We calculate the formation energy of 10 crystals of space group Cm one by one with PBEsol in VASP until one lands within 0.050 eV/atom of 0.315 eV/atom. Earlier calculations give the volume per atom of each candidate, as listed below.

```
candidate    volume per atom (Å³)
Zn3Cd3SeS5                 22.479
VMoGe3As                   14.669
AlIn4As4N                  23.543
Nb2B2SO7                    9.998
Sn9C                       30.095
Al3Ga3As4P2                21.929
Si2Sn3                     28.222
K4AgAuP2                   27.250
Sc2AlInN4                  10.856
Sb4Te3Se2S                 28.027
```

Within crystals of space group Cm, a larger volume per atom mostly means a higher formation energy, as earlier results show. This trend steers the selection.

Starting with Si2Sn3, we obtain 0.102 eV/atom.

Below target. Next comes Sn9C, with a larger volume per atom (30.095 Å³), and the result is 0.287 eV/atom.

That value meets the target, which identifies this crystal and ends the search.